Out of 11 crystals of four elements, I want one whose minimum direct gap comes to 0.624 eV within 0.070 eV. The calculations use LDA in GPAW 26.7.0, and I do them for one candidate at a time. Structural relaxation was done separately, with rev-vdW-DF2, before the calculations reported here.

For each candidate I already have the mean atomic mass:

| candidate | mean atomic mass (u) |
|---|---|
| GaGe2BiS5 (P3m1) | 64.9 |
| WMo3Te6Se2 (P3m1) | 116.3 |
| Al2B2AsN3 (Pmm2) | 24.1 |
| Mg2CdSn5Se8 (Pm) | 86.6 |
| SnPbTeS (Pmn2_1) | 121.4 |
| Sn8Te2Se3S3 (Pm) | 96.1 |
| ZrPt2SnS8 (P2) | 71.4 |
| GaInBr2Cl2 (C2/m) | 69.2 |
| ZrSnSe2S2 (P3m1) | 72.0 |
| Sr2TaBiO6 (Pmm2) | 66.1 |
| MgHf2GeO6 (R3) | 55.0 |

Earlier results for crystals of four elements show that those with a higher mean atomic mass mostly have a smaller minimum direct gap. This relation guides the choice among the candidates. The first candidate is Al2B2AsN3, with a minimum direct gap of 1.345 eV. The value lies above the target, which points to a higher mean atomic mass. The next candidate is MgHf2GeO6, with 55.0 u, and it yields 2.943 eV. The rule of thumb fails for MgHf2GeO6, whose result is further from the target. I note that mean atomic mass is not decisive and go on. Since the result is above the target, I picked a crystal with a higher mean atomic mass: WMo3Te6Se2, at 116.3 u. It gives 0.726 eV. A linear estimate from the last two results points to a mean atomic mass near 119.1 u. The closest remaining crystal is SnPbTeS, at 121.4 u, which gives 0.611 eV. The result meets the target value 0.624 eV, so this is the crystal I was looking for.